Using PBEsol in VASP 6.6.1, I searched for the share of P replaced by Bi at which SrSbP (P4/nmm) has a volume per atom of 33.5 Å³, within 0.3 Å³. The answer has to come from runs at 0, 25, 50, 75 and 100 %, as I cannot run at any other setting.

My first run was at 100 %, and the result is 34.7 Å³. My first run used a setting at one end of the range, and its value came out too high. That leaves only the settings on one side, so I ran 50 % next. It gives 31.6 Å³.

Drawing a straight line through the last two points puts the target at about 81 %. At 75 %, the closest available setting, the result is 33.3 Å³. This is within the tolerance, so I ended the search here.